The band gap of crystals of three elements and the search for a target value

In this section I try to find which of 9 crystals of three elements has a band gap of 2.948 eV to within 0.100 eV, calculating the band gap of one candidate after another with AM05 in Elk 10.4.9. All calculations were done on structures that had previously been relaxed with PBEsol.

The following table gives the mean atomic mass of each candidate, which was known before the search.

```
candidate	structure	mean atomic mass (u)
Hf2MnNi	P4/mmm	117.65
CuAgI2	P-4m2	106.30
MgGeN2	R-3m	31.24
TaSiAs	P4/nmm	94.65
NaClF2	R-3m	24.11
ZrTaC2	R-3m	74.05
InAlN2	P-4m2	42.45
ZnPbTe2	P-4m2	131.94
Ti2PtW	P4/mmm	118.66
```

For crystals of three elements, earlier results indicate that a higher mean atomic mass usually goes together with a smaller band gap. This helped in deciding which candidate to try.

1. The first candidate is CuAgI2, whose band gap comes out as 1.119 eV.
2. Because the last result is too low, InAlN2 was taken next, as its mean atomic mass of 42.45 u is lower, and the calculation gives 1.174 eV.
3. Since the result is too low, I chose a crystal with a lower mean atomic mass next, namely NaClF2 (24.11 u), and it gives 2.901 eV.

This meets the target of 2.948 eV within the tolerance, so the search ends with this crystal after three runs.